## Which of the crystals of space group I4mm meets a set maximum zone-centre phonon frequency without LO shift

Which of 12 crystals of space group I4mm has a maximum zone-centre phonon frequency without LO shift of 359.91 cm⁻¹, within 20.00 cm⁻¹? We calculate the maximum zone-centre phonon frequency without LO shift one candidate at a time with PET-OMAD-S in UPET.

For each candidate, the mean nearest-neighbour distance from earlier calculations is as follows.

\begin{tabular}{lr}
\hline
candidate & mean nearest-neighbour distance (Å) \\
\hline
Ti2NbCN2 & 2.0980 \\
HfTi3Ge2 & 2.6638 \\
HgSnPb3S5 & 2.7438 \\
CdSnPb3S5 & 2.7345 \\
HfTaWC3 & 2.1931 \\
WSiS5 & 2.1789 \\
TiTaNbC3 & 2.1572 \\
Zr3Hf3RuN7 & 2.1889 \\
Cd4PbSe2S3 & 2.6734 \\
WSiGe & 2.6238 \\
AlCuAg & 2.5894 \\
YAlInSb3 & 2.9060 \\
\hline
\end{tabular}

The choice is guided by earlier results for crystals of space group I4mm: where the mean nearest-neighbour distance is larger, the maximum zone-centre phonon frequency without LO shift is mostly lower.

First up is Zr3Hf3RuN7: 742.70 cm⁻¹. Above target, so we choose a larger mean nearest-neighbour distance. CdSnPb3S5 (2.7345 Å) gives 261.97 cm⁻¹. A linear estimate based on the last two results gives a mean nearest-neighbour distance of about 2.6233 Å. Of the remaining crystals, WSiGe is closest at 2.6238 Å, and its result is 356.51 cm⁻¹. With this result, the crystal that was looked for is found after three runs.